## Finding a crystal with a given effective hole mass among crystals of space group Imm2

Among 12 crystals of space group Imm2, we look for an effective hole mass of 0.503 mₑ with a tolerance of 0.050 mₑ. The effective hole mass of each candidate is calculated with r2SCAN in VASP 6.6.1, one at a time.

Earlier calculations give the minimum direct gap of each candidate, as listed below.

```
candidate   minimum direct gap (eV)
Si3Ge2O10                       5.4
Zn2HgSe2S                       0.8
B3As2N                          0.9
Ga2BP3                          1.4
Zn3TeSeS                        1.6
Zn3CdHgSe5                      0.9
Si3Ge5Sn2                       0.6
Ga5As4P                         1.2
SrSi6N8                         4.1
Si2GeSnO8                       3.5
Mg2CdSe2S                       2.6
Al2GaP2N                        1.2
```

Among crystals of space group Imm2, a larger minimum direct gap mostly goes with a larger effective hole mass, as earlier results show. We use this to choose among the candidates. The first candidate is B3As2N. Its effective hole mass comes out as 0.237 mₑ. The value is short of the target, so a crystal with a larger minimum direct gap comes next. For Zn3TeSeS, with 1.6 eV, the result is 0.290 mₑ. From the last two results, a straight line points to a minimum direct gap near 4.4 eV. SrSi6N8 is nearest among those left, with 4.1 eV, and gives 1.506 mₑ. This is too high, so the next candidate should have a smaller minimum direct gap. We take Mg2CdSe2S, whose minimum direct gap is 2.6 eV. It gives 0.525 mₑ. This crystal meets the target of 0.503 mₑ within the tolerance. The search ends here, after four runs.